Which of 15 crystals of space group C2/m that contain sulfur has a band gap of 2.302 eV, to within 0.090 eV? Each candidate is calculated in turn with WC in FLEUR. Before these calculations, the structures had been relaxed using PBEsol.

The candidates are listed below with their mean atomic mass, which is already known.

```json
[
  {"candidate": "Pb2SeS", "mean atomic mass (u)": 131.36},
  {"candidate": "Ca6Ge2SO", "mean atomic mass (u)": 43.38},
  {"candidate": "RbCu3S2", "mean atomic mass (u)": 56.70},
  {"candidate": "MnCr2S4", "mean atomic mass (u)": 41.02},
  {"candidate": "Na3LuY2S6", "mean atomic mass (u)": 51.18},
  {"candidate": "KCu3S2", "mean atomic mass (u)": 48.98},
  {"candidate": "NaCu3S2", "mean atomic mass (u)": 46.29},
  {"candidate": "Ca2Mg4Te3S3", "mean atomic mass (u)": 54.70},
  {"candidate": "Na6LiAgS4", "mean atomic mass (u)": 31.75},
  {"candidate": "Pb6Te3Se2S", "mean atomic mass (u)": 151.33},
  {"candidate": "Na6LiAuS4", "mean atomic mass (u)": 39.17},
  {"candidate": "Sn6Te3Se2S", "mean atomic mass (u)": 107.09},
  {"candidate": "Ge5Se3S2", "mean atomic mass (u)": 66.42},
  {"candidate": "Pb5Se3S2", "mean atomic mass (u)": 133.70},
  {"candidate": "BiTeS", "mean atomic mass (u)": 122.88}
]
```

Among crystals of space group C2/m that contain sulfur, a higher mean atomic mass has mostly gone with a smaller band gap in earlier results. The search uses this to pick the next candidate. Starting with Pb2SeS, the result is 0.182 eV. As the result is too low, the search moves to a lower mean atomic mass, choosing Na6LiAgS4 (31.75 u). This gives 2.346 eV. This crystal is therefore the one that was looked for, and no further candidates need checking.